At which share of Hf replaced by Zr does the mean nearest-neighbour distance of Hf3WO8 (P-4m2) reach 2.0727 Å within 0.0009 Å? Determined by calculations with r2SCAN+D3(BJ) in the unnamed plane-wave code. The available settings are limited to 0, 33.3, 66.7 and 100 %.

Starting at 33.3 %, the result is 2.0661 Å. The result is too low, but a single run does not give the direction. At 0 %: 2.0617 Å. That step moved away from the target. At 66.7 %, on the other side, the result is 2.0709 Å. Moving further the same way, to 100 %, gives 2.0754 Å. The available settings cannot reach 2.0727 Å within tolerance. It falls between the results for the neighbours 66.7 % and 100 %, of which 66.7 % is nearer at 2.0709 Å. Linear interpolation suggests a setting of about 80 %.